# Which of the oxygen vacancies has the wanted defect formation energy

This search looks among 9 oxygen vacancies for one with a defect formation energy of 4.36 eV, within 0.10 eV. Candidates are calculated one by one with MACE-MPA-0 in MACE 0.3.16.

Earlier calculations give the maximum shift of a host atom of each candidate. The table lists these values.

```
candidate	crystal structure	defect	max. shift of a host atom (Å)
Al2GaInO6	Cm	O vacancy (next to 2 Al and 1 Ga), cell of 29 atoms	0.38
NbO2	I4_1/a	O vacancy (site 1 of 2), cell of 23 atoms	0.10
BaZrO3	I4/mcm	O vacancy (site 1 of 2), cell of 29 atoms	0.13
Cd2SnO4	Pbam	O vacancy (4-fold site), cell of 27 atoms	0.19
HfSiO4	Cmmm	O vacancy (next to 2 Si), cell of 23 atoms	0.35
CsClO4	F-43m	O vacancy, cell of 23 atoms	0.77
AlGaO3	Cm	O vacancy (site 2 of 6), cell of 29 atoms	0.23
ZnCdO2	P-4m2	O vacancy, −2.4% biaxial strain in the (001) plane, cell of 31 atoms	0.34
Na2Zn2O3	P2_1/c	O vacancy (6-fold site), cell of 27 atoms	0.58
```

Among oxygen vacancies, a larger maximum shift of a host atom mostly goes with a lower defect formation energy. This follows from earlier results and guides the search. First, the O vacancy in HfSiO4 is calculated. The result is 5.68 eV. This is too high, so the next candidate has a larger maximum shift of a host atom: the O vacancy in Na2Zn2O3, with 0.58 Å. It gives 4.29 eV. This crystal meets the target. The search took two runs.